# Finding the biaxial strain in the (100) plane that gives RbK5S6 (Amm2) a chosen density

Our task is to find the biaxial strain in the (100) plane for which the density of RbK5S6 (Amm2) comes to 2.208 g/cm³, allowing a deviation of 0.005 g/cm³. The calculations are done with PET-MAD-S 1.6 in UPET 0.3.1. Keep in mind that the search is limited to the settings -4.5, -3, -1.5 and 0 %, because runs can only be carried out at these.

At 0 %, the starting point, the calculation yields 2.104 g/cm³.

The result so far is too low. Since stretching a crystal usually lowers its density, the next setting should lie on the side that corrects this, so we ran −3 %, which gave 2.171 g/cm³.

Drawing a straight line through the last two results, we expect the target near −4.7 %. We take the closest setting we can, −4.5 %, and get 2.205 g/cm³.

This result meets the target within the tolerance, so we stopped the search at this point.